The task is to find, among 13 crystals of three elements, one with a volume per atom of 16.1 Å³, give or take 0.7 Å³. Each candidate is calculated in turn with PBE in CP2K 2026.2. The following table lists the known mean atomic mass of each candidate:

```
candidate	structure	mean atomic mass (u)
Ta3SbS10	P4mm	70
ZrSnO3	cubic perovskite	52
GeSnF4	C222_1	45
ZrCoBi	half-Heusler	120
HfSnSe4	P-4m2	102
Zr6Sn2B	P-62m	88
LaRhPb3	I4mm	173
Tl6WO6	R-3	116
In3SbAs2	I-4m2	103
Li2AuSn	F-43m	82
ZrSiC2	P-4m2	36
CeRu4P12	Im-3	54
ZnAl6Pd	Pmmm	42
```

Past calculations on crystals of three elements point to a trend. A higher mean atomic mass mostly comes with a larger volume per atom. This guides the choice of candidates.

1. The first candidate is Tl6WO6. Its volume per atom comes out at 24.4 Å³.
2. This is above the target. A candidate with a lower mean atomic mass should help, and Ta3SbS10 has one, at 70 u. Its result is 38.5 Å³.
3. With Ta3SbS10, the value went the wrong way. The mean atomic mass clearly does not tell the whole story. We continue. Since the value was above the target, we chose a crystal with a lower mean atomic mass. The choice was ZrSiC2, at 36 u, which gave 13.5 Å³.
4. By a linear estimate, the target sits at a mean atomic mass of about 40 u. The best match left is ZnAl6Pd, whose mean atomic mass is 42 u. The calculation gives 15.8 Å³.

That result is close enough to the target of 16.1 Å³. The search ends with this crystal.